I ran r2SCAN in GPAW to find the biaxial strain in the (001) plane at which WMoO6 (P4mm) reaches a volume per atom of 14.166 Å³. The tolerance was 0.020 Å³. Any run would have to use one of -1, 0, +1 and +2 %.

I started at 0 %. That gives 14.039 Å³.

Right now the value is too low. Since stretching a crystal usually gives it more volume, I moved to +1 %. The value there is 14.165 Å³. That is close enough to the target of 14.166 Å³, and I stopped there.